## Search over biaxial strain in the (10-10) plane for the mean nearest-neighbour distance of Al2PN (P3m1)

Target: a mean nearest-neighbour distance of 2.030 Å for Al2PN (P3m1), to within 0.001 Å. Variable: biaxial strain in the (10-10) plane. Calculations: PBEsol, Quantum ESPRESSO 7.5. Calculations are available only at -1.2, 0, +1.2 and +2.4 %.

At 0 %, the calculation yields 2.025 Å.

The result is too low. The next setting, +2.4 %, was taken on the side indicated by the fact that stretching a crystal usually moves its atoms apart. It gave 2.037 Å.

The straight line through the previous two results meets the target at roughly +1.0 %, so the next run is at +1.2 %, the closest setting available. It gives 2.030 Å.

This meets the target within the tolerance. No further runs were made.